Here is the search for a band gap of 0.879 eV, within 0.080 eV, among 9 crystals that contain silicon. The band gap was calculated for one candidate at a time, with PBEsol in CP2K. The crystal structures themselves come from an earlier relaxation with PBE. The mean atomic mass of each candidate, which was already available, is shown in the table that follows.

```
candidate     structure  mean atomic mass (u)
SiGe5N8           F-43m                 35.95
Li3SiC2            Imm2                 12.15
V6SiSn             Pm-3                 56.56
BaSc4Si3         P4/mmm                 50.18
SiGe11               Cm                 68.92
HfSiGeO6             P2                 41.69
ZrSi2GeO8           I-4                 29.00
Co5Ni3Si3Ge5         Pm                 57.38
SiGeSn2O8          C2/m                 38.84
```

Earlier results for crystals that contain silicon show that those with a higher mean atomic mass mostly have a smaller band gap, and I used that to guide the choice.

For SiGe11, the first candidate, the band gap came out as 0.000 eV.

Since the result is below the target, I picked V6SiSn, whose mean atomic mass is lower, at 56.56 u. It came out at 0.000 eV.

The value falls short, which calls for a lower mean atomic mass. BaSc4Si3, with 50.18 u, gave 0.000 eV.

With the result too low, I turned to SiGeSn2O8, which has a lower mean atomic mass (38.84 u), and obtained 0.902 eV.

This crystal fits the target, so no further candidates needed checking.